The task is to find, among 15 crystals of three elements, a crystal whose band gap is 3.725 eV, with a tolerance of 0.200 eV. Each candidate is calculated in turn using CAM-B3LYP in VASP. The crystal structures had been relaxed beforehand with another method, r2SCAN. The mean atomic mass is already known for every candidate and is listed in the table below.

| candidate | structure | mean atomic mass (u) |
|---|---|---|
| Al6C3N2 | R-3m | 20.5 |
| CuPN2 | I-42d | 30.6 |
| Ti2N2O | I4/mmm | 27.9 |
| Al3Sb2As | Imm2 | 66.6 |
| Hf2N2O | I4/mmm | 80.2 |
| Sb2SeO2 | I4/mmm | 70.9 |
| YAgSe2 | P3m1 | 88.7 |
| PbTiO3 | P2_1/m | 60.6 |
| Ga3Sb2As | Imm2 | 87.9 |
| Zn2CdO3 | Cmc2_1 | 48.5 |
| YAgTe2 | P3m1 | 113.0 |
| CdHg5Te6 | P31m | 156.7 |
| Bi2SeO2 | I4/mmm | 105.8 |
| BaTiO3 | P2_1/m | 46.6 |
| Zr2N2O | I4/mmm | 45.3 |

For crystals of three elements, previous results indicate that the band gap is mostly smaller where the mean atomic mass is higher. The search makes use of this when choosing the next crystal.

1. The search begins with CuPN2, for which the calculation gives 6.587 eV.
2. As the result lies above the target, the next choice is YAgSe2, with a higher mean atomic mass of 88.7 u. It gives 5.322 eV.
3. That is too high, so the next candidate is a crystal with a higher mean atomic mass: Bi2SeO2, whose mean atomic mass is 105.8 u. It gives 3.747 eV.

This crystal is therefore the one we were looking for, and no further candidates need checking.